For AlMo4S8 (F-43m), the biaxial strain in the (001) plane giving a volume per atom of 17.37 Å³ within 0.03 Å³ is located by calculations with PBEsol in GPAW 26.7.0. Calculations are available only at the following settings: -1.5, -0.75, 0, +0.75 and +1.5 %.

At -0.75 %, the first run yields 17.20 Å³. It is known that stretching a crystal usually gives it more volume. As the value was too low, the search moved to +0.75 %, and the result was 17.48 Å³.

Linear estimation from the last two runs places the target near +0.16 %. The closest available setting, 0 %, gives 17.35 Å³. The deviation from the target is within the tolerance. The search therefore ends.